The aim here is to find the strain along [11-20] under uniaxial stress at which the transverse strain of VSiC2 (P3m1) reaches −0.136 %, to within 0.030 %. This was done with calculations using PBEsol in the unnamed plane-wave code. In practice, runs were possible at the following settings and no others: -1, -0.5, +0.5 and +1 %.

At −0.5 %, the first calculation gives 0.128 %. It is known that a crystal that is stretched in one direction usually shrinks across it. As the result up to this point was too high, this pointed towards +0.5 %, which gave −0.130 %. Since this is within the tolerance, the search stopped at this point, having taken two runs.